One of 8 arsenic-doped crystals is wanted whose substitution energy is 0.8 eV within 0.2 eV. The substitution energy comes from MACE-MPA-0 runs in MACE 0.3.16, one crystal per run.

The change in volume per atom of each candidate is known from earlier calculations:

```
candidate	crystal structure	defect	change in volume (%)
HfTi3N2	Amm2	As-doped, cell of 24 atoms	5.70
Al2S3	P6_1	As-doped, cell of 30 atoms	1.28
Mg2Ge	antifluorite	As-doped, cell of 24 atoms	-0.43
ZnSnP2	I-42d	As-doped, cell of 32 atoms	0.44
Si3Ge	Fmm2	As-doped, cell of 32 atoms	0.06
SiGe	R-3m	As-doped, cell of 28 atoms	-0.31
TaNbN	P31m	As-doped, cell of 27 atoms	4.19
ZnCd6Se3S4	R3m	As-doped, cell of 42 atoms	0.90
```

Guide for the choice: in earlier results for arsenic-doped crystals, the substitution energy was mostly higher where the change in volume per atom was larger.

1. The calculation for As-doped Al2S3, the first candidate, yields 2.3 eV.
2. Since that is too high, As-doped Mg2Ge, with a smaller change in volume per atom of −0.43 %, is next. Result: −0.7 eV.
3. A straight line through the last two results gives a target change in volume per atom of about 0.42 %. As-doped ZnSnP2, at 0.44 %, is the closest one left and yields 1.8 eV.
4. A straight line through the last two results puts the target at a change in volume per atom of about 0.09 %. Nearest among the rest is As-doped Si3Ge (0.06 %), which gives 0.1 eV.

No crystal was found. Judging by the results and the search rule, the change in volume per atom should lie between 0.06 % and 0.44 %, yet every remaining candidate falls outside this interval. Closest was As-doped Si3Ge, with 0.1 eV.